Selection of a crystal by effective electron mass from crystals that contain aluminium

Calculations with PBE in CP2K are made for one candidate at a time, to find which of 9 crystals that contain aluminium has an effective electron mass of 0.443 mₑ within 0.020 mₑ. Relaxation of the structures had been carried out beforehand with r2SCAN.

The band gap of each candidate is known from earlier calculations and is listed below.

| candidate | structure | band gap (eV) |
|---|---|---|
| Y3Al4N7 | C2/m | 1.174 |
| AlB3N4 | P-4m2 | 3.372 |
| YAlO3 | cubic perovskite | 2.929 |
| LuScAl2O6 | I-42m | 3.009 |
| NaAlSiO4 | P6_3 | 4.180 |
| YAlO3 | Cm | 2.235 |
| Al6SbAs3P2 | Cm | 0.886 |
| CsAlSiO4 | P6_3 | 4.861 |
| YScAlN3 | Pm | 0.593 |

Earlier results for crystals that contain aluminium indicate that a larger band gap mostly comes with a larger effective electron mass, and the candidates are chosen with this in mind.

An effective electron mass of 0.505 mₑ is obtained for the first candidate, NaAlSiO4.

This is too high, so a crystal with a smaller band gap is taken next: AlB3N4, with 3.372 eV. It gives 0.468 mₑ.

With a straight line through the last two results, the target is placed at a band gap of about 2.826 eV. Of the candidates left, YAlO3 (cubic perovskite) is nearest, at 2.929 eV, and the result is 0.453 mₑ.

The crystal sought is thus found after three runs.